### A crystal with a given minimum direct gap among crystals that contain tellurium

The task is to find, among 11 crystals that contain tellurium, a crystal whose minimum direct gap is 1.5 eV within 0.1 eV. Each candidate is calculated in turn with r2SCAN, using GPAW. Table: formation energy for each candidate, taken from earlier calculations.

| candidate | formation energy (eV/atom) |
|---|---|
| MgHg3Te4 (P-43m) | -0.43 |
| Tl2TeI6 (Fm-3m) | -0.56 |
| Mg2BeCd2HgTe6 (Pm) | -0.62 |
| GaAgHg2Te4 (I-42m) | -0.29 |
| Mg3ZnTeSe2S (Amm2) | -1.17 |
| ZnTeO4 (P2/c) | -1.31 |
| In6Te (R-3m) | -0.04 |
| Ge2Sb2Te3S2 (Cm) | -0.07 |
| CdHgTeSe (Pmm2) | -0.44 |
| KPTeH2O3 (Cm) | -1.44 |
| KTeCN (Pbcm) | -0.29 |

Earlier results for crystals that contain tellurium show that those with a higher formation energy mostly have a smaller minimum direct gap. This guides the choice of the next candidate.

Starting with ZnTeO4, the minimum direct gap comes out as 1.9 eV. This is too high, so the next candidate has a higher formation energy: Mg3ZnTeSe2S, at -1.17 eV/atom. It gives 1.4 eV. That meets the tolerance. The search ends here after two runs.